At which strain along [1-100] under uniaxial stress does the minimum direct gap of MoSeS (P6_3mc) come to 1.625 eV, within 0.005 eV? Calculations with PBE+D3(BJ), carried out in VASP, are used to answer this. The settings for which runs can be made are limited to -0.8, 0, +0.8 and +1.6 %. Values between or beyond these cannot be calculated.

The initial calculation at 0 % yields 1.595 eV.

The value is too low, and with only one run the direction is undetermined. The second run, at +0.8 %, gives 1.561 eV.

Taking the last two runs and assuming a straight line, the target is expected near -0.71 %. The nearest possible setting is -0.8 %, and it gives 1.627 eV.

The result agrees with the target of 1.625 eV within the tolerance, so the search is complete after three runs.